We have 14 crystals that contain indium. We want one whose Debye temperature is 273.57 K, give or take 20.00 K. The Debye temperature comes from MACE-MPA-0 calculations in MACE 0.3.16, one crystal after another. Each candidate has a known mean atomic mass, as follows:

| candidate | structure | mean atomic mass (u) |
|---|---|---|
| La3InN | Pm-3m | 109 |
| AlIn5As2P4 | P3m1 | 73 |
| MnInCo2 | Heusler | 72 |
| InCu3Au3Sn5 | P3m1 | 124 |
| YScIn2N4 | R-3m | 52 |
| In4SbAsP2 | P-4m2 | 90 |
| Y2Sc2InN5 | P1 | 45 |
| AlIn2As3 | Pm | 80 |
| Sc8AlInN10 | P4/m | 32 |
| Sr2MnInO5F | Pmmm | 44 |
| LaInRh2Pb | I4mm | 133 |
| GaIn3Sb3P | Amm2 | 101 |
| In2CdTe2Se2 | Aem2 | 108 |
| AlGaIn2O6 | R3 | 42 |

For crystals that contain indium, a higher mean atomic mass mostly means a lower Debye temperature. We use this to choose the next candidate.

The first candidate is LaInRh2Pb. Its Debye temperature comes out at 136.57 K. Below the target. Next candidate: La3InN, with a lower mean atomic mass of 109 u. Result: 244.08 K. From a straight line through the two most recent points, a mean atomic mass of about 102 u is expected to meet the target. Among those left, GaIn3Sb3P (101 u) is nearest, and its result is 200.01 K. For GaIn3Sb3P, the value moved the wrong way. The mean atomic mass alone does not decide the result. We continue. Since the result is too low, we choose a crystal with a lower mean atomic mass. This is AlIn2As3, at 80 u. Its result is 246.30 K. A straight line through the last two results reaches the target at a mean atomic mass near 68 u. The closest candidate still left is MnInCo2 (72 u), which gives 381.31 K. A straight line through the last two results puts the target at a mean atomic mass of about 78 u. Of the remaining candidates, AlIn5As2P4 comes nearest (73 u). It gives 272.26 K. That matches the target. The search stops here.